## Search among crystals that contain nitrogen by minimum direct gap

Among 12 crystals that contain nitrogen, a crystal with a minimum direct gap of 0.810 eV within 0.070 eV is sought. The minimum direct gap is calculated for one candidate at a time, with LDA (VWN) in FLEUR. Before these calculations, the structures were relaxed with r2SCAN.

Each candidate is listed below with its known mean atomic mass.

```
candidate	structure	mean atomic mass (u)
B2PN	P-4m2	16.7
Sc4InN5	R-3m	36.5
GaIn2N3	I4/mmm	56.9
CuPN2	I-42d	30.6
Sc5InN6	C2/m	35.3
Al2InN3	Cmc2_1	35.1
TaPbNO2	P4/mmm	86.8
Y2AlIn3N6	Amm2	52.8
Ca2NF	P-3m1	28.3
Y2ScInN4	Cm	49.2
BaTaNO2	P4/mmm	72.9
AlBN2	P3m1	16.5
```

Among crystals that contain nitrogen, a higher mean atomic mass has mostly gone with a smaller minimum direct gap in earlier results. The choice of candidate is guided by this.

A value of 1.294 eV is calculated for the first candidate, Sc4InN5.

As the last value lies above the target, Y2ScInN4, with a higher mean atomic mass of 49.2 u, follows. It yields 1.249 eV.

A higher mean atomic mass is sought because the last value is too high. The candidate Y2AlIn3N6 (52.8 u) is taken and gives 0.685 eV.

The search is closed without a match. A mean atomic mass between 49.2 u and 52.8 u is called for by the results and the search rule, but none of the untried candidates lies in that interval. The nearest value was found for Y2AlIn3N6 (0.685 eV).